This search covers 13 crystals that contain niobium. The goal is a density of states near the Fermi level of 0.57 states/eV per atom within 0.03 states/eV per atom, and candidates are calculated one after another using PBE+D3(BJ) in GPAW 26.7.0.

The table below lists the mean nearest-neighbour distance of each candidate, taken from earlier calculations.

```
candidate   structure  mean nearest-neighbour distance (Å)
NbWSe4          P-6m2                               2.5619
NbWMoS6            P1                               2.4093
TaNbO4             Cm                               2.0280
ScNbS4           P2/m                               2.4574
ScNbTe2Se2      P-6m2                               2.7278
TaNbS4           P2/m                               2.4641
NbPtSe4          P2/m                               2.5534
NbWSe2S2           Pm                               2.4743
NbSeS           P-3m1                               2.5038
NbPI             P3m1                               2.6079
NbSi2Bi        P6_3mc                               2.5350
TaNbPdS6           Cm                               2.4022
NbPBr            P3m1                               2.5431
```

Among crystals that contain niobium, a larger mean nearest-neighbour distance has mostly gone with a higher density of states near the Fermi level in earlier results, and this guides which candidate to try next.

Starting with NbPtSe4, we obtain 0.61 states/eV per atom. To bring the value down toward the target, we try a smaller mean nearest-neighbour distance. NbSi2Bi, at 2.5350 Å, gives 0.56 states/eV per atom. This is close enough to the target, and the search among the candidates ends here after two runs.